Target: an effective electron mass of 0.384 mₑ within 0.010 mₑ, among 12 crystals of three elements. Each candidate is calculated in turn with WC in SIESTA 5.4.2.

Earlier calculations give the following values of band gap for the candidates:

```
candidate         structure  band gap (eV)
In4SiO8                C2/m           0.93
BaCu2O2            I4_1/amd           1.44
VZn3N3             P6_3/mmc           0.53
Al6AsP5                C222           1.33
ScAl3N4               Pm-3m           1.96
Al5Sb4As                R3m           0.44
Al2SbAs                 R3m           0.50
CsCdF3     cubic perovskite           3.30
Cd4TeS3                Pmm2           0.46
Zn5Se4S               I-4m2           1.43
SnSiO4             I4_1/amd           1.76
RbLaSe2                R-3m           2.18
```

Earlier results for crystals of three elements show that a larger band gap mostly goes with a larger effective electron mass. This guides the choice among the candidates.

Al5Sb4As comes first and gives 0.109 mₑ. The result is too low, so ScAl3N4 follows, with a larger band gap of 1.96 eV. It yields 0.379 mₑ. This crystal meets the target 0.384 mₑ within the tolerance and ends the search after two runs.